Minimum direct gap among crystals of space group P3m1

For 12 crystals of space group P3m1, the minimum direct gap is calculated successively with G0W0@PBE in VASP 6.6.1 until one is found with a value of 3.32 eV, within 0.08 eV. The atomic positions and cell shapes were taken from earlier relaxations carried out with r2SCAN+D3(BJ).

The following table lists the candidates together with their mean atomic mass, which is already known.

| candidate | mean atomic mass (u) |
|---|---|
| Hf2Se3S | 104.33 |
| ZrSnS4 | 56.36 |
| HfSnS4 | 70.91 |
| ZrHf2Se3S3 | 86.81 |
| Ga3InTe4 | 104.30 |
| GaIn3Se3S | 85.39 |
| Al4Se3S | 47.11 |
| ScInS3 | 51.19 |
| GaIn3Te4 | 115.57 |
| Al4TeSeS2 | 47.33 |
| In4TeSeS2 | 91.25 |
| TiSnS4 | 49.14 |

Among crystals of space group P3m1, previous calculations indicate that a higher mean atomic mass generally accompanies a smaller minimum direct gap. The search is directed accordingly.

1. The initial candidate, GaIn3Te4, gives a value of 0.76 eV.
2. Since the value falls short of the target, the search turns to a crystal with a lower mean atomic mass, namely Al4Se3S (47.11 u). The result is 3.33 eV.

With this value the search is complete, as this crystal meets the requirement.